### Finding the biaxial strain in the (001) plane that gives Zr5Te4 (I4/m) the volume per atom we want

We want to find the biaxial strain in the (001) plane at which Zr5Te4 (I4/m) has a volume per atom of 23.17 Å³, give or take 0.06 Å³. To get there, we run PBEsol in SIESTA. The runs are limited to -4.5, -3, -1.5 and 0 %, with nothing in between.

First try: -3 %, which gives 23.56 Å³. The value so far is too high, and we know that stretching a crystal usually gives it more volume. That points us to -4.5 %, which gives 23.17 Å³. So we're within the tolerance, and that ends the search.